The candidates are 9 crystals that contain strontium. The goal is an effective hole mass of 0.288 mₑ, within 0.040 mₑ. We calculate the effective hole mass of one candidate after another, with r2SCAN in VASP 6.6.1. Earlier calculations give the minimum direct gap of each candidate. The table lists them.

| candidate | minimum direct gap (eV) |
|---|---|
| SrIn2Se4 (Cccm) | 2.30 |
| BaSrHgP2 (Cmc2_1) | 0.69 |
| BaSrZrTiO6 (Pmmm) | 2.84 |
| Ba3SrMo4O16 (P1) | 4.40 |
| SrCaSi (Pnma) | 0.70 |
| Sr6BiAsN2 (Fm-3m) | 0.68 |
| BaSrTi2O6 (Fm-3m) | 2.22 |
| SrPbPBr (Pmm2) | 1.38 |
| BaSr2Ti3O9 (P-3m1) | 2.47 |

We choose by minimum direct gap. For crystals that contain strontium, a larger minimum direct gap has mostly gone with a larger effective hole mass. We begin with SrPbPBr and get 1.100 mₑ. Above the target. The next candidate, Sr6BiAsN2, has a smaller minimum direct gap of 0.68 eV. It gives 0.247 mₑ. Draw a straight line through the last two results. It meets the target at a minimum direct gap of about 0.71 eV. So we try SrCaSi, whose minimum direct gap is 0.70 eV. It gives 0.497 mₑ. The value is too high. A smaller minimum direct gap should help, so we try BaSrHgP2 (0.69 eV). It gives 0.298 mₑ. This crystal matches the target. The search ends.